**Which value of the pressure gives TaAl3 (I4/mmm) the wanted volume per atom**

Using PET-MAD-S 1.6 in UPET, we searched for the pressure at which TaAl3 (I4/mmm) has a volume per atom of 15.291 Å³, within 0.050 Å³. Only 0, 3, 6 and 9 GPa are available as settings for the runs.

The run at 0 GPa gives 15.608 Å³. The current result is too high. Because pressure lowers the volume per atom, the search moved to 3 GPa, which gave 15.265 Å³. This lies within the tolerance, which ends the search after two runs.